Searching crystals of space group P6_3mc that contain oxygen for a wanted density

We have 8 crystals of space group P6_3mc that contain oxygen. We want one with a density of 5.5 g/cm³, give or take 0.1 g/cm³. Each candidate is calculated in turn with PBE in GPAW 26.7.0. For each candidate, the mean atomic mass is already known:

```
candidate  mean atomic mass (u)
AlTlCO                    64.84
ZrSiO4                    30.55
AlGaCO                    31.18
ScAlCO                    24.99
SiGe6O8                   39.46
SiGeO4                    27.45
ZnO                       40.69
AlInCO                    42.45
```

Earlier results for crystals of space group P6_3mc that contain oxygen show a trend. Those with a higher mean atomic mass mostly have a higher density. We use this to guide the choice.

The first candidate is AlGaCO. Its density comes out as 4.7 g/cm³. The result is too low. SiGe6O8 has a higher mean atomic mass, namely 39.46 u. It comes out at 3.9 g/cm³. The result for SiGe6O8 moved away from the target, against the rule of thumb. So the mean atomic mass is not all that counts. The search continues. We are below the target. We pick a crystal with a higher mean atomic mass. That is ZnO, with 40.69 u, and it gives 5.5 g/cm³. This is the crystal we wanted. No further candidates are needed.